The shear modulus of BeO (wurtzite) should come to 158.66 GPa, within 0.40 GPa. Runs with PBEsol in VASP search for the pressure that gives it. Runs are possible only at 0, 3, 6 and 12 GPa.

The search starts at 12 GPa, which gives 162.84 GPa.
Because the first run already sits at the end of the available range and its result is too high, the search continues on the one remaining side with 6 GPa, which yields 158.80 GPa.
The target, 158.66 GPa, is reached within tolerance, so the search ends here after two runs.